# Finding the pressure that gives PtIr (C2/m) a chosen lattice parameter b

For PtIr (C2/m), we search for the pressure that brings the lattice parameter b to 2.764 Å, accepting any result within 0.001 Å. All runs use PBE in VASP. Runs are available at 0, 2, 4, 6 and 8 GPa and at no other settings.

The first run, at 2 GPa, gives 2.776 Å. The value obtained so far is too high. Since pressure usually shortens the lattice parameters, the next run uses 4 GPa, which gives 2.770 Å. Drawing a straight line through the last two points puts the target near 6.0 GPa. We run the closest available setting, 6 GPa, and obtain 2.764 Å. With this result inside the tolerance, we stop after three runs.